Selection from crystals that contain carbon by shear modulus

Among 10 crystals that contain carbon, a crystal with a shear modulus of 33.28 GPa, within 4.00 GPa, is sought. Each candidate is calculated in turn with SevenNet-0 using SevenNet. Values of volume per atom for all candidates are available from previous calculations:

\begin{tabular}{lr}
\hline
candidate & volume per atom (Å³) \\
\hline
Ti4C3N (Pm-3m) & 10.0 \\
NbAl4C4 (P-3m1) & 11.6 \\
NbMo2CN2 (P3m1) & 10.7 \\
Zr4HfC2O3 (R-3m) & 12.7 \\
ZrNbW2C4 (C2/m) & 11.3 \\
Ti3TaC4 (Pm-3m) & 10.5 \\
Si5Ge6C (P3m1) & 20.3 \\
HfC (rock salt) & 12.6 \\
Si7GeC8 (P3m1) & 10.7 \\
HfTi2CN2 (Imm2) & 10.6 \\
\hline
\end{tabular}

The choice of candidates follows a trend seen in earlier results for crystals that contain carbon, where a larger volume per atom mostly goes with a lower shear modulus.

For Si7GeC8, the first candidate, the shear modulus comes out as 119.75 GPa. The result is too high. The next candidate, Si5Ge6C, has a larger volume per atom (20.3 Å³) and gives 31.85 GPa. This matches the target within the tolerance, so this crystal is the one sought.